Using Quantum ESPRESSO at the PBEsol level, we searched for the biaxial strain in the (001) plane giving SiSn (Pmma) a density of 4.472 g/cm³, within 0.008 g/cm³. Calculations can only be run at the following settings: 0, +1.2, +2.4 and +3.6 %.

At 0 % the result is 4.585 g/cm³.

The current value is too high. As stretching a crystal usually lowers its density, +2.4 % is the sensible next step, and it gives 4.477 g/cm³.

That meets the tolerance, and the search finishes after two runs.